The aim is to establish the pressure for which the lattice parameter c of Ni2CuSn (Amm2) lies within 0.005 Å of 9.138 Å. To this end, runs at several settings were made with r2SCAN in the unnamed plane-wave code. Only the settings 0, 1.5, 3, 4.5 and 6 GPa are accessible to calculation.

The initial run is made at 1.5 GPa. It gives 9.202 Å. The next run uses 3 GPa and gives 9.175 Å. This setting was chosen because the value so far was too high, and pressure usually shortens the lattice parameters. According to a straight line through the last two points, the target lies at about 5.1 GPa. Of the available settings, 4.5 GPa is nearest. It yields 9.149 Å. The direction was right, the distance too small. A run at 6 GPa, beyond the last setting, gives 9.125 Å. For the neighbouring settings 4.5 GPa and 6 GPa, the results lie on either side of the target of 9.138 Å. Neither is close enough to it. A linear estimate puts the target at about 5.2 GPa, and the closest of the available settings is 4.5 GPa, which gives 9.149 Å.